**Crystals of space group P-4m2 that contain selenium with a chosen density**

The aim is to find, among 12 crystals of space group P-4m2 that contain selenium, a crystal whose density is 6.7 g/cm³, to within 0.1 g/cm³. Candidates are calculated one after the other using PET-MAD-S 1.6 in UPET. Below is the mean atomic mass of each candidate, known beforehand.

| candidate | mean atomic mass (u) |
|---|---|
| ZrTiSe4 | 75.83 |
| Sr2CdSe2F2 | 69.08 |
| Cd2TeSe | 107.85 |
| Ba2CdSe2F2 | 83.29 |
| Zn2TeSe | 84.33 |
| Be2TeSe | 56.15 |
| Ca2CdSe2F2 | 55.50 |
| ZnSnSe2 | 85.51 |
| Cd4TeSeS2 | 90.04 |
| Mg2SeS | 39.91 |
| HgCdSe2 | 117.74 |
| Zn2SeO | 56.43 |

In earlier results for crystals of space group P-4m2 that contain selenium, the ones with a higher mean atomic mass mostly had a higher density as well. This serves as a guide for the search.

The search starts with Ca2CdSe2F2, which gives 4.6 g/cm³. That is too low, so the next candidate has a higher mean atomic mass: Cd2TeSe, with 107.85 u. It gives 5.6 g/cm³. Too low. Moving to a higher mean atomic mass, the next choice is HgCdSe2 (117.74 u), which yields 6.7 g/cm³. The result falls within the tolerance, so this crystal is the answer and no more candidates need checking.